Finding the biaxial strain in the (001) plane that gives Nb2C (Pnma) a chosen density

We want the density of Nb2C (Pnma) to come to 7.760 g/cm³, within 0.010 g/cm³, and ask which biaxial strain in the (001) plane achieves this. The answer comes from PBEsol calculations in GPAW. We can carry out runs at 0, +0.75, +1.5 and +2.25 % and at no other settings.

The search opens with a run at 0 %, which gives 7.986 g/cm³. So far the value is too high. Physics gives a clear hint here: stretching a crystal usually lowers its density. Following that hint, we move to +1.5 % and obtain 7.831 g/cm³. By a straight-line estimate from the two latest runs, we need about +2.19 %. The closest setting is +2.25 %, which gives 7.756 g/cm³. The search is finished, since this value is close enough to 7.760 g/cm³. It took three runs.